For ZnS (zinc blende), the share of Zn replaced by Au is varied until the lattice parameter a comes to 5.4071 Å within 0.0030 Å. Runs use SevenNet with SevenNet-0+D3(BJ). The available settings are 0, 3.7, 6.25 and 12.5 %. Runs at other settings are not possible.

Run 1 at 6.25 %: 5.4008 Å.

The result lies below the target, and a single run gives no direction. The run at 3.7 % gives 5.3941 Å.

Since the last step led away from the target, the search turns to 12.5 %, which gives 5.4150 Å.

The results for 6.25 % and 12.5 % bracket 5.4071 Å, and no setting lies between them. Both miss the tolerance. 6.25 % is the closer, at 5.4008 Å. A straight line through the two results crosses the target at about 9.0 %.